The volume per atom of crystals of two elements: a screening for a specified value

Among 8 crystals of two elements, a crystal with a volume per atom of 14.5 Å³, within 0.5 Å³, is sought. Candidates are calculated one after another with PBEsol, using VASP. The candidates are listed below together with their mean atomic mass, which is known in advance.

```
candidate	structure	mean atomic mass (u)
ZrAg2	fluorite	102
CdAg	WC type	110
TiB	P4/mmm	29
KI	CsCl type	83
Ta4C3	Pm-3m	109
ZrH	P4_2/mmc	46
GdCd	CsCl type	135
LuSi2	P6/mmm	77
```

In earlier results for crystals of two elements, the volumes per atom and mean atomic masses mostly rise together: a higher mean atomic mass goes with a larger volume per atom. The search draws on this.

Beginning with TiB, the calculation yields a volume per atom of 10.3 Å³. This is below the target, so a crystal with a higher mean atomic mass is taken next. The choice is ZrH, whose mean atomic mass is 46 u, and it gives 12.7 Å³. Since the value falls short of the target, the next candidate should have a higher mean atomic mass. The calculation for LuSi2, whose mean atomic mass is 77 u, gives 17.6 Å³. The search was closed after three runs. The range in which the sought mean atomic mass should lie, 46 u to 77 u, was inferred from the accumulated results and the guiding rule. No untried candidate falls within it. The closest result was 12.7 Å³, obtained for ZrH.